Density of YScAlN3 (P3m1) as a function of strain along [0001] under uniaxial stress

At which strain along [0001] under uniaxial stress does the density of YScAlN3 (P3m1) reach 4.837 g/cm³, within 0.006 g/cm³? We answer this with PET-OMat-S calculations in UPET. Calculations are available only at -2, -1, 0, +1 and +2 %.

We begin at 0 % and obtain 4.869 g/cm³. The value is too high. Since stretching a crystal usually lowers its density, the next setting is +1 %, which gives 4.837 g/cm³. This satisfies the tolerance, and the search is complete after two runs.